**Finding the share of Y replaced by La that gives YBr (P-3m1) a chosen lattice parameter c**

At what share of Y replaced by La does the lattice parameter c of YBr (P-3m1) come to 10.0135 Å, within 0.0030 Å? Calculations with rVV10 in the unnamed plane-wave code answer this. The available settings are limited to 0, 5.56, 12.5 and 25 %.

Our first try is at 12.5 %, which gives 10.0226 Å. Since the value is too high and one run shows no direction, we add a run at 0 %. It comes out at 9.9889 Å. The results at 0 % and 12.5 % enclose the target, so 5.56 % comes next. It yields 10.0076 Å. No setting reaches the target. The settings 5.56 % and 12.5 % are neighbours, and the target of 10.0135 Å lies between their results, but neither result is within the tolerance. The closer one is 5.56 %, with 10.0076 Å. A straight line between the two results would reach the target at about 8.3 %.